## Target minimum direct gap within a group of crystals of two elements

Question: which of 14 crystals of two elements has a minimum direct gap of 7.5 eV, within 0.3 eV? The minimum direct gap is calculated with WC+SOC in Elk, one candidate at a time. Structures were relaxed with PBEsol before these calculations.

The mean atomic mass is known for all candidates and is given here.

| candidate | structure | mean atomic mass (u) |
|---|---|---|
| GaP | zinc blende | 50.35 |
| CaSe | rock salt | 59.52 |
| CdTe | zinc blende | 120.00 |
| KBr | CsCl type | 59.50 |
| SrF2 | fluorite | 41.87 |
| BeTe | zinc blende | 68.31 |
| CaF2 | fluorite | 26.02 |
| ZnTe | zinc blende | 96.49 |
| InP | zinc blende | 72.90 |
| KBr | rock salt | 59.50 |
| KBr | P6_3/mmc | 59.50 |
| GaAs | wurtzite | 72.32 |
| BaF2 | fluorite | 58.44 |
| KBr | zinc blende | 59.50 |

For crystals of two elements, earlier results indicate that the minimum direct gap is mostly smaller where the mean atomic mass is higher. The search uses this to decide which candidate to try. The search starts with CaSe. The result is 2.7 eV. Too low, so the search moves to a lower mean atomic mass. CaF2 has 26.02 u and gives 7.6 eV. CaF2 meets the target with 7.6 eV. The search took two runs.